Which of 13 crystals of two elements has a density of 5.0 g/cm³, within 0.3 g/cm³? We calculate the density with AM05 in Quantum ESPRESSO 7.5, one candidate at a time.

Here is the mean atomic mass of each candidate, known before the search begins.

```
candidate    structure  mean atomic mass (u)
LiPt         CsCl type                 101.0
BP         zinc blende                  20.9
RuP2              Pnnm                  54.3
Si3Ge            P-4m2                  39.2
LaZn5           P6/mmm                  77.6
CdS           wurtzite                  72.2
CdTe       zinc blende                 120.0
ZnF2            rutile                  34.5
NiPd           WC type                  82.6
LaTe         rock salt                 133.3
NbAs            I4_1md                  83.9
ScSb         rock salt                  83.4
PbTe         rock salt                 167.4
```

For crystals of two elements, earlier results suggest that a higher mean atomic mass usually goes with a higher density. This helps us decide which candidate to try. Starting with LiPt, we get a density of 13.7 g/cm³. To bring the value down toward the target, we try BP, with a lower mean atomic mass of 20.9 u. The result is 3.0 g/cm³. From a linear estimate through the last two points, the target lay near a mean atomic mass of 35.9 u. The nearest candidate left was ZnF2, with 34.5 u. Its result was 4.9 g/cm³. This is within the tolerance of the target, so this crystal is the one we were looking for.